Among 12 films that contain phosphorus, we look for one with an ionisation energy of 5.95 eV, within 0.02 eV, calculating the ionisation energy with HSE06@PBE in GPAW for one candidate at a time. All structures were taken from an earlier relaxation with PBEsol. For reference, the table below lists the band gap of each candidate, taken from earlier calculations.

| candidate | crystal structure | film | band gap (eV) |
|---|---|---|---|
| Al3As2P(010) | Cc | 11.9 Å | 1.7 |
| Al2GaAsP2(11-20) | P3m1 | 3.9 Å | 2.7 |
| BPC2(110) | P222_1 | 8.6 Å | 0.9 |
| AlGa2As2P(11-20) | P3m1 | 5.9 Å | 0.9 |
| GaIn2P3(100) | Imm2 | 6.1 Å | 1.2 |
| AlInP2(010) | Cm | 6.0 Å | 1.9 |
| LuPO4(110) | I4_1/amd | 9.6 Å | 6.5 |
| Cd2PI(11-20) | P3m1 | 6.5 Å | 2.3 |
| AlB3PN3(010) | Cm | 4.2 Å | 1.5 |
| Al2GaInP4(010) | Cm | 9.8 Å | 1.7 |
| Ga2InP3(11-20) | P3m1 | 5.9 Å | 1.1 |
| GaAlP2(010) | Pmc2_1 | 6.7 Å | 2.5 |

Earlier work on films that contain phosphorus shows that their band gap and ionisation energy mostly rise together: a larger band gap tends to mean a higher ionisation energy. This informs our choice.

1. First in line is Cd2PI(11-20). Its ionisation energy is 5.83 eV.
2. The result falls short of the target, which points to a larger band gap. We therefore take GaAlP2(010) (2.5 eV) and obtain 5.96 eV.

This meets the target of 5.95 eV within the tolerance, so the search ends with this crystal.